**Which biaxial strain in the (001) plane brings Al2Ga4AsP5 (Cm) to the wanted strain normal to the plane?**

The task is to find the biaxial strain in the (001) plane that brings the strain normal to the plane of Al2Ga4AsP5 (Cm) to 0.84 %, within 0.20 %. Calculations with PBEsol in VASP answer it. We restrict the search to -2, -1, +1 and +2 %, since the setup allows runs at these settings only.

The first result is 1.53 %, at -2 %. The current value is too high, and a crystal that is stretched in a plane usually gets thinner across it. The next run therefore uses +1 % and returns -0.76 %.

The last two runs define a straight line that meets the target at roughly -1.1 %. We take -1 %, the nearest available setting, and obtain 0.76 %. This is within the tolerance, so the search ends.